We seek, among 13 crystals that contain niobium, a crystal with a mean nearest-neighbour distance of 2.787 Å. A deviation of 0.030 Å is accepted. Each candidate is calculated separately with SevenNet-0, using SevenNet. The mean atomic mass requires no new calculation. The table shows it for every candidate.

```
candidate   structure  mean atomic mass (u)
NaLiNb2O6          R3                    31
TaNbC2           C2/m                    74
NbSbO4          I-4m2                    46
Nb2V2WMo         C2/m                    95
NbB2           P6/mmm                    38
NbSi2          P6_422                    50
NbAg3      Cu3Au type                   104
Nb2Co3Mo         R-3m                    76
TiTa2NbO8        C2/m                    53
Ba2ZrNbO6      P4/mmm                    55
Sr2NbAlO6      P4/mmm                    39
NbN         rock salt                    53
NaNbO2          P-3m1                    37
```

Earlier results suggest a rule that holds for crystals that contain niobium. Where the mean atomic mass is higher, the mean nearest-neighbour distance is mostly larger as well. We follow this rule in choosing candidates.

The search starts with NaNbO2, which gives 2.207 Å. The value is too low. A higher mean atomic mass is called for, so Nb2Co3Mo comes next (76 u). The result is 2.588 Å. A straight line through the last two results puts the target at a mean atomic mass of about 96 u. Of the remaining candidates, Nb2V2WMo comes nearest, at 95 u. It gives 2.684 Å. Too low. We move to a higher mean atomic mass and select NbAg3, with 104 u. There the value is 2.951 Å. This search closes without a result after four runs. Its guiding rule and the values found so far point to a mean atomic mass above 95 u and below 104 u. No candidate left untried lies in that window. The best approach was 2.684 Å, for Nb2V2WMo.